The task is to find which of 12 crystals of four elements has an effective hole mass of 0.99 mₑ, within 0.08 mₑ. The effective hole mass is calculated one candidate at a time with LDA in SIESTA 5.4.2. The crystal structures themselves had been relaxed beforehand with a different method, PBE. From earlier calculations, the band gap of each candidate is already known:

```
candidate           band gap (eV)
AlGa3InN5 (R3m)               0.9
In4Te2SeS (Cm)                0.5
CsLiAu2S2 (C2/m)              2.2
AlGaAsP (R3m)                 1.0
Na2Li2B2O5 (P1)               3.9
ZrHfSi2O8 (I-4m2)             4.5
Na2TaAsO6 (R-3)               2.1
Cs2CdSnI6 (P4/m)              0.7
YAlGaN3 (Cm)                  2.3
Al2GaAsP2 (P3m1)              1.2
SrTiAl2O6 (P4/mmm)            0.3
YAlGaN3 (P3m1)                1.7
```

Among crystals of four elements, a larger band gap has mostly gone with a larger effective hole mass in earlier results. I used that to guide the choice. The first candidate is Al2GaAsP2, and its effective hole mass comes out at 0.20 mₑ. That is too low, so the next candidate should have a larger band gap: CsLiAu2S2, with a band gap of 2.2 eV. It gives 1.00 mₑ. This is close enough to the target of 0.99 mₑ, so the search ends here, after two runs.